## Searching crystals of space group R3m for a target volume per atom

This search covers 13 crystals of space group R3m. The goal is a volume per atom of 7.2 Å³, within 0.8 Å³. Each candidate is calculated in turn with optB88-vdW in CP2K.

The mean atomic mass is already known for each candidate. It is listed below.

\begin{tabular}{lr}
\hline
candidate & mean atomic mass (u) \\
\hline
Sc2GeSnTe5 & 102.14 \\
WSeS & 98.29 \\
B2PN & 16.65 \\
Zn2Cd2TeS3 & 72.42 \\
Ga2PN & 46.11 \\
Al2PN & 24.74 \\
AlB4N5 & 14.03 \\
HfVCN & 63.86 \\
Si4GeC5 & 24.50 \\
Cd3PbS4 & 84.08 \\
Ga2B3As5 & 54.65 \\
Hg3Pt2Sn & 185.11 \\
InS & 73.44 \\
\hline
\end{tabular}

Candidates are chosen with one trend in mind. In earlier results for crystals of space group R3m, those with a higher mean atomic mass mostly show a larger volume per atom. The first candidate is Sc2GeSnTe5. Its volume per atom comes out as 31.7 Å³. The value exceeds the target. The search moves to a lower mean atomic mass. AlB4N5 has 14.03 u and gives 6.9 Å³. This matches the target of 7.2 Å³ within the tolerance. The search ends with this crystal.